The target is a volume per atom of 12.645 Å³, within 0.200 Å³, among 11 crystals of space group R-3m that contain nitrogen. Calculations with PET-MAD-S 1.6 in UPET were done for one candidate at a time.

The table below gives the mean atomic mass of every candidate, which was known beforehand.

```
candidate   mean atomic mass (u)
CaHfN2                     61.65
ZnSiN2                     30.37
InAuN2                     84.95
Zr2Ti4NbN7                 40.35
V5CN4                      32.27
Zr2Ti2CN3                  41.53
ZrHfN2                     74.43
ZnGeN2                     41.51
HfZnN2                     67.97
Sc4InN5                    36.47
ZnCN2                      26.35
```

In earlier results for crystals of space group R-3m that contain nitrogen, the mean atomic mass and the volume per atom mostly rise together, with a higher mean atomic mass going with a larger volume per atom, and this guided the choice.

First, ZrHfN2 was calculated, and the result is 11.907 Å³.

The value is below the target, so the next candidate has a higher mean atomic mass. This is InAuN2 (84.95 u), which gives 12.577 Å³.

This is close enough to 12.645 Å³ to meet the tolerance, so this crystal is the one that was wanted.